Locating the pressure that yields the required maximum zone-centre phonon frequency without LO shift in CaPd2 (cubic Laves)

To find the pressure giving CaPd2 (cubic Laves) a maximum zone-centre phonon frequency without LO shift of 267 cm⁻¹ (tolerance 2 cm⁻¹), a series of r2SCAN calculations was carried out in VASP. Results can only be obtained for 0, 1.5, 3, 4.5 and 6 GPa.

A first run at 0 GPa yields 250 cm⁻¹.

With the first result too low at an end of the range, only one side of the settings was left to try. Setting 3 GPa came next and yielded 266 cm⁻¹.

That is close enough to the target of 267 cm⁻¹, and the search stops after two runs.